This search goes through 10 crystals that contain zirconium, calculating one mean nearest-neighbour distance at a time with rev-vdW-DF2 in VASP, until one comes within 0.0300 Å of 2.6171 Å.

Before the search begins, the mean atomic mass is known for every candidate. The table lists these values.

<table>
<tr><th>candidate</th><th>structure</th><th>mean atomic mass (u)</th></tr>
<tr><td>Zr2Mo2Te5Se3</td><td>P3m1</td><td>104.1</td></tr>
<tr><td>ZrMo2O8</td><td>P-3m1</td><td>37.4</td></tr>
<tr><td>ZrSn3Se8</td><td>P-3m1</td><td>89.9</td></tr>
<tr><td>ZrGeO3</td><td>I4/m</td><td>42.4</td></tr>
<tr><td>ZrHf4S10</td><td>C2/m</td><td>75.1</td></tr>
<tr><td>ZrW2S6</td><td>P-3m1</td><td>72.4</td></tr>
<tr><td>ZrMoS4</td><td>P-6m2</td><td>52.6</td></tr>
<tr><td>ZrTaCo4Si4</td><td>Cmmm</td><td>62.0</td></tr>
<tr><td>ZrHf2TiSe6S2</td><td>Cm</td><td>86.2</td></tr>
<tr><td>ZrPbS3</td><td>R3m</td><td>78.9</td></tr>
</table>

Earlier results for crystals that contain zirconium show that those with a higher mean atomic mass mostly have a larger mean nearest-neighbour distance. We use this to guide the choice of the next candidate.

First, we calculate ZrTaCo4Si4. The result is 2.3432 Å.

That is too low. Moving to a higher mean atomic mass, we take ZrPbS3, whose mean atomic mass is 78.9 u. Its result is 2.6136 Å.

With a result this close to 2.6171 Å, this crystal is the answer, found after two runs.